I ask at which biaxial strain in its plane the mean nearest-neighbour distance of ZnO (single layer) reaches 2.0522 Å, within 0.0030 Å, and answer it with PBEsol calculations in GPAW. Only the settings 0, +0.75, +1.5 and +3 % are open to calculation.

At 0 % the result is 1.9906 Å. Because stretching a crystal usually moves its atoms apart, a value that is too low tells me which side to search. I choose +0.75 % and obtain 2.0055 Å.

A linear estimate from the last two runs puts the target near +3.10 %. I run at +3 %, the closest available setting, and get 2.0503 Å. The result falls inside the tolerance, and I stop the search at this point.

Below, in order of execution, are all the runs covered in this entry.

```
strain (%)	mean nearest-neighbour distance (Å)
0	1.9906
0.75	2.0055
3	2.0503
```